Calculations with PBEsol in Elk were run to find the share of Sc replaced by Al that brings the band gap of ScN (rock salt) to 2.07 eV, within 0.20 eV. Geometries come from an earlier relaxation with r2SCAN. For this search, the permitted settings are 0, 25, 50, 75 and 100 % and no others.

A first run at 50 % results in 0.61 eV.

Since the value is too low and the direction is not yet known, a second run follows at 0 %, giving 0.00 eV.

Wrong direction. Going to the other side, to 75 %, gives 1.96 eV.

The target of 2.07 eV is met within the tolerance, and no further runs are needed.